Calculations with HSE06 in VASP were used to locate the pressure at which the minimum direct gap of YOF (R-3m) came to 6.78 eV, within 0.01 eV. Prior to these calculations, the structures were relaxed with PBEsol. Only the settings 0, 2.5, 5 and 10 GPa were available for the calculations.

A first calculation was performed at 0 GPa and yielded 6.74 eV. Since the opening run at an outermost setting fell short of the target, the search continued on the one remaining side, with 2.5 GPa, which yielded 6.78 eV. The target of 6.78 eV was thus met within the tolerance, and no further runs were made.